To find the biaxial strain in the (0001) plane giving MgZnTe2 (P3m1) a mean nearest-neighbour distance of 2.6627 Å (tolerance 0.0010 Å), a series of PBE+D3(BJ) calculations was run in GPAW. Settings other than -1, 0, +1 and +2 % cannot be run.

The first run, at +2 %, gives 2.6905 Å. So far the value is too high. It is known that stretching a crystal usually moves its atoms apart. The next setting is therefore 0 %, which gives 2.6718 Å. A straight line through the last two runs reaches the target at about -1.0 %. The nearest available setting is -1 %, which gives 2.6625 Å. This meets the target of 2.6627 Å within the tolerance, and the search stops here.